The task is to locate the pressure for which the minimum optical phonon frequency of ZrO2 (P4_2/nmc) equals 148.55 cm⁻¹, with a tolerance of 0.50 cm⁻¹. All runs use LDA in the unnamed plane-wave code. Runs can be carried out at 0, 1.5, 3 and 6 GPa, and at no other settings.

For the first run, at 0 GPa, the value obtained is 143.00 cm⁻¹.

Because the opening run at the extreme end of the range already produced a value below the target, the search could move in one direction only. At 3 GPa the result was 148.32 cm⁻¹. At 3 GPa, the result of 148.32 cm⁻¹ lies within the tolerance, so the search is complete after two runs.